The task is to find which of 9 crystals that contain antimony has an effective hole mass of 0.210 mₑ, within 0.020 mₑ. For this, the effective hole mass of one candidate after another is calculated with PBE, using the unnamed code.

Earlier calculations have provided the band gap of all candidates. They are collected in the following table.

```
candidate	band gap (eV)
BaNbSbO6 (P312)	2.443
Al7Sb3As3P (P1)	1.296
Sb2Te2S (P2_1/m)	0.398
Al2Ga2SbAs3 (Fmm2)	0.560
B6Sb (R-3m)	2.005
Al6SbAs3P2 (Cm)	1.333
Al2Ga2SbAs2P (P2)	0.425
TaSn2SbO6 (I4/m)	0.653
Al2SbAs (P-4m2)	0.692
```

For crystals that contain antimony, the band gap and the effective hole mass have mostly risen together in earlier results: a larger band gap went with a larger effective hole mass. The next candidate is chosen on this basis.

The search is started with Al2Ga2SbAs3. Its effective hole mass comes out as 0.112 mₑ. This result is too low, so a crystal with a larger band gap is chosen next: Al2SbAs, whose band gap is 0.692 eV. It gives 0.177 mₑ. The result lies below the target. For this reason Al7Sb3As3P is taken next, as its band gap is larger (1.296 eV). A value of 0.225 mₑ is obtained. This result lies within the tolerance, and the search among the crystals is stopped here after three runs.